This memo sets out a search among 11 crystals of space group Pmm2 for a maximum zone-centre phonon frequency without LO shift of 311 cm⁻¹ within 20 cm⁻¹, calculating one candidate at a time with PBEsol in VASP. For each candidate, the volume per atom from previous calculations is tabulated below.

| candidate | volume per atom (Å³) |
|---|---|
| MgZn5Se6 | 23.0 |
| NbMoN2 | 10.3 |
| Li2TaNbO6 | 12.3 |
| NaZn2TlF6 | 13.4 |
| Al2GaInP4 | 21.5 |
| Ag3Sb | 18.8 |
| K2TaNbO6 | 12.7 |
| BeCd2HgS4 | 21.8 |
| HfTi2TaN4 | 10.1 |
| Na2TaNbO6 | 12.3 |
| Al2GaBAs4 | 20.4 |

In crystals of space group Pmm2, earlier calculations show the maximum zone-centre phonon frequency without LO shift tending to be lower when the volume per atom is larger. Candidates are chosen with this in mind.

The first candidate is HfTi2TaN4, with a maximum zone-centre phonon frequency without LO shift of 698 cm⁻¹. Since the value is too high, the search moves to a larger volume per atom and takes Al2GaBAs4 (20.4 Å³), which yields 572 cm⁻¹. Being too high, this points towards a larger volume per atom. The candidate MgZn5Se6, with a volume per atom of 23.0 Å³, gives 302 cm⁻¹. That identifies the crystal sought. The search is complete after three runs.